### Setting the longitudinal speed of sound of CdO (rock salt) by share of Cd replaced by Zn

Target: a longitudinal speed of sound of 5.561 km/s, within 0.060 km/s, for CdO (rock salt). Setting varied: share of Cd replaced by Zn. Method: PBEsol in VASP 6.6.1. Only the settings 0, 25, 50, 75 and 100 % can be computed.

The first run, at 25 %, gives 5.319 km/s. The value lies below the target. With one point the direction is unknown, so a second run follows at 0 %, giving 5.087 km/s. The linear estimate from the last two runs is about 51 %. The closest setting available is 50 %, which gives 5.576 km/s. The value falls within the tolerance, and no further runs are needed.